## Screening of crystals that contain tantalum for a target formation energy

To identify a crystal with a formation energy of -1.8568 eV/atom (tolerance 0.1000 eV/atom) among 14 crystals that contain tantalum, LDA calculations were run in SIESTA for one candidate at a time. The following table gives the mean atomic mass of each candidate, which was available beforehand.

| candidate | structure | mean atomic mass (u) |
|---|---|---|
| KNaTaNbO6 | Pmmm | 43 |
| TaCuIr2 | P4/mmm | 157 |
| TaAu3S4 | P-43m | 113 |
| TaWSe2S2 | C2/m | 98 |
| TaPtAs2Br2 | Pm | 114 |
| Li3TaNb2O9 | Cm | 35 |
| TiTaNbN3 | Imm2 | 61 |
| ZrTa2C3 | C2/c | 82 |
| HfTaC2 | P4/mmm | 96 |
| NaTaS3 | Amm2 | 60 |
| TaCoAgRu | Pmmm | 112 |
| Ta2SbAsO8 | P1 | 57 |
| Ti3TaSi3Ge | Pm | 60 |
| TaAsCl | P-6m2 | 97 |

Candidates were selected using the trend found earlier for crystals that contain tantalum: a higher mean atomic mass mostly came with a higher formation energy.

The first candidate was TaAu3S4, for which the formation energy came out as -0.3400 eV/atom.

The result was too high, so a crystal with a lower mean atomic mass was chosen next: TiTaNbN3, with a mean atomic mass of 61 u. It gave -1.8825 eV/atom.

This value agreed with the target of -1.8568 eV/atom within the tolerance, and the crystal was taken as the one sought.